At which share of Te replaced by S does the transverse speed of sound of MgTe (wurtzite) reach 2.61 km/s, within 0.07 km/s? Calculations with HSE06 in VASP should answer this. Calculations can be done at 0, 25, 50, 75 and 100 % and at no other setting.

A first run at 0 % comes out at 1.88 km/s.

We started at the end of the range, and the result came out too low. That leaves settings on one side only. Next is 50 %, which gives 2.25 km/s.

Drawing a straight line through the last two results gives roughly 99 %. The nearest setting we can use is 100 %, and it gives 3.19 km/s.

Going by a straight line through the last two results, the target should be near 69 %. At 75 %, the nearest setting, we get 2.61 km/s.

Good enough. The search is finished.